The biaxial strain in the (0001) plane at which Al2AsP (R3m) has a density of 3.057 g/cm³ (tolerance 0.005 g/cm³) is determined from a series of r2SCAN calculations with GPAW. Calculations are available only at -1, -0.5, 0, +0.5 and +1 %.

At -0.5 %, the calculation yields 3.077 g/cm³. It is known that stretching a crystal usually lowers its density. As the value so far is too high, the search continued with +0.5 %. The result was 3.031 g/cm³. By a linear estimate from the two latest runs, the target lies at about -0.07 %. The run is made at 0 %, the nearest possible setting, and gives 3.054 g/cm³. This satisfies the tolerance for the target value 3.057 g/cm³, and the search ends after three runs.